Which crystal, of 15 crystals of two elements, reaches a basal-plane phonon-limited resistivity at 300 K of 16.94 μΩ cm, within 0.60 μΩ cm? Candidates are calculated singly with PBEsol in the unnamed code.

Each candidate's Fermi velocity is already known from earlier calculations, as listed below.

```
candidate,mean Fermi velocity (×10⁵ m/s)
SrSi2 (CdI2 type),6.21
AgAu (P4/mmm),11.82
CuIr (WC type),3.00
LaS (NiAs type),3.75
Ta3W (P4/mmm),5.73
In2Pd (P4/mmm),9.78
NbRe2 (I4/mmm),6.33
Nb3W (P4/mmm),5.61
IrRu (P4/nmm),6.50
VNi3 (I4/mmm),2.73
W2Mo (I4/mmm),7.43
NbB2 (P6/mmm),8.29
InAu3 (I4/mmm),10.89
IrRu2 (CdI2 type),6.02
SnAs (I4mm),13.30
```

In earlier results for crystals of two elements, Fermi velocity and basal-plane phonon-limited resistivity at 300 K mostly move in opposite directions. A candidate with a higher Fermi velocity is therefore expected to have a lower basal-plane phonon-limited resistivity at 300 K. The search starts with IrRu2, which gives 7.15 μΩ cm. The result falls short of the target, so a crystal with a lower Fermi velocity follows. CuIr, with 3.00 ×10⁵ m/s, gives 17.22 μΩ cm. This is the crystal that was looked for, so the search ends.